The target is a density of 8.474 g/cm³ for Al6Cu3IrRu4 (Amm2), within 0.008 g/cm³, and the setting to find is the biaxial strain in the (001) plane. The runs used PET-MAD-S 1.6 in UPET. Runs are possible only at 0, +0.5, +1 and +1.5 %.

Run one, at 0 %: 8.577 g/cm³. The value so far is too high. Since stretching a crystal usually lowers its density, the next run was +0.5 %, which gave 8.524 g/cm³. The linear estimate from the last two runs is about +0.97 %. The closest setting available is +1 %, giving 8.470 g/cm³. That is within the tolerance of the target, so the search ends here.